Task: tune the biaxial strain in the (010) plane until ZrPbS3 (Pnma) has a minimum direct gap of 1.214 eV, within 0.007 eV. All runs are PBE in VASP. The available settings are limited to -3.6, -2.4, -1.2 and 0 %, and the answer must be sought among these.

At 0 % the first run comes out at 1.353 eV.
Since the first run already used an extreme setting and its value was too high, the search can only move one way. −2.4 % is next and gives 1.270 eV.
A straight line through the last two runs hits the target at about −4.0 %. The nearest available setting is −3.6 %, which gives 1.215 eV.
This falls within the tolerance of the target, and the search ends after three runs.